## ZrHfPb2O6 (R3m): setting the volume per atom by changing the strain along [0001] under uniaxial stress

This search looks for the strain along [0001] under uniaxial stress at which the volume per atom of ZrHfPb2O6 (R3m) comes to 14.316 Å³, within 0.008 Å³. Each run uses PET-OMAD-S in UPET. Only the values -0.8, 0, +0.8 and +1.6 % can be sampled in the calculations.

At -0.8 %, the first run gives 14.260 Å³. The value so far is too low. We know that stretching a crystal usually gives it more volume. The next run therefore used 0 %. It gave 14.316 Å³. This result lies close enough to the target of 14.316 Å³. The search stops after two runs.